The task was to identify which of 11 crystals of space group Cm has a formation energy of -1.667 eV/atom within 0.080 eV/atom. The formation energy was computed successively for individual candidates with rVV10 in the unnamed plane-wave code. The following table gives the known mean atomic mass of each candidate.

```
candidate     mean atomic mass (u)
Sc4Te2SeS3                   61.02
Zr2Hf3SeS9                   72.36
W2Te3Se                     138.24
Zr3HfSe12                    87.49
Zn5Ge3O8                     42.05
NbSnSeS3                     64.46
BSbN2                        40.15
Bi3As                       175.47
CrW2MoO12                    44.23
Ge2Pb2Te3Se3                117.94
Mg3GeO4                      26.19
```

Earlier results for crystals of space group Cm show that those with a higher mean atomic mass mostly have a higher formation energy. This trend was used to guide the choice among the candidates.

For CrW2MoO12, the first candidate, the calculation yields -2.067 eV/atom.

To raise the result, we selected a crystal with a higher mean atomic mass: NbSnSeS3, at 64.46 u. Its calculation yields -0.728 eV/atom.

Since the result is too high, Sc4Te2SeS3, whose mean atomic mass is lower at 61.02 u, was calculated next, giving -1.640 eV/atom.

This agrees with the target of -1.667 eV/atom within the tolerance, so this crystal is the one sought, identified after three runs.